# Working out the pressure needed for a given density in La2ScAl3O9 (Cmmm)

What we set out to find was the pressure that brought the density of La2ScAl3O9 (Cmmm) to 5.67 g/cm³ within 0.01 g/cm³, using PBE calculations in GPAW. Only the settings 0, 2, 4 and 8 GPa are admissible for the calculations.

We opened with a run at 4 GPa. It returned 5.79 g/cm³. At this point the value was too high. We knew that pressure raises the density, so we moved to 0 GPa, which gave 5.67 g/cm³. This was close enough to 5.67 g/cm³, so no further runs were needed.